To find where the volume per atom of TiSi (rock salt) comes to 16.35 Å³, within 0.02 Å³, we vary the biaxial strain in the (001) plane and calculate each setting with r2SCAN in the unnamed code. Only the settings -1.5, -1, -0.5 and 0 % are available for calculation.

At 0 %, the calculation returns 16.47 Å³. So far the result is too high, and physics points the way: stretching a crystal usually gives it more volume. The search therefore tries -1 % and obtains 16.21 Å³.

A linear estimate from the last two results points to about -0.46 %. We run the closest setting, -0.5 %, and get 16.34 Å³. The value falls inside the tolerance around the target, which ends the search after three runs.